We want to find the biaxial strain in the (001) plane at which the density of states near the Fermi level of Hf2TiMoSi4 (Pm) comes to 0.50 states/eV per atom, to within 0.01 states/eV per atom, and use PBE calculations in VASP for this purpose. The calculations can only be run at the following settings: -2, -1, 0, +1 and +2 %.

The search begins at 0 %, where the value is 0.54 states/eV per atom. That is too high, and a single run does not show which way to move, so a second run follows at -1 %. It gives 0.52 states/eV per atom.

The linear estimate from the last two runs is about -2.0 %. The nearest available setting is -2 %, and there the value is 0.50 states/eV per atom. The result therefore meets the target of 0.50 states/eV per atom within the tolerance, and we end the search.